The question considered is which of 15 crystals of space group I-4m2 that contain oxygen reaches a longitudinal speed of sound of 6.76 km/s, with a tolerance of 0.09 km/s. The longitudinal speed of sound is computed candidate by candidate, with PBEsol in GPAW 26.7.0.

For every candidate, the mean atomic mass is available in advance, as shown here.

```
candidate  mean atomic mass (u)
LuYV2O8                    41.1
LuYP2O8                    37.8
TiSnO4                     38.4
Y2AsPO8                    34.3
ScTaO4                     48.3
Lu2VPO8                    46.7
ZrGeO4                     38.0
SnSiO4                     35.1
LaLuV2O8                   45.3
Y2VAsO8                    36.0
YTaSi2O8                   37.8
ScTaSi2O8                  34.2
Sc2AsPO8                   27.0
SiO2                       20.0
LuScP2O8                   34.2
```

For crystals of space group I-4m2 that contain oxygen, earlier results indicate that mean atomic mass and longitudinal speed of sound mostly move in opposite directions. Candidates with a higher mean atomic mass are therefore expected to have a lower longitudinal speed of sound.

Calculated first, SiO2 has a longitudinal speed of sound of 8.35 km/s. The value is above the target. Next comes a crystal with a higher mean atomic mass: Y2AsPO8, at 34.3 u. Its result is 6.93 km/s. The straight line through the two most recent results reaches the target at a mean atomic mass of about 36.0 u. Y2VAsO8, whose mean atomic mass of 36.0 u is nearest, yields 6.77 km/s. This crystal is the one that was sought, and the search ends here.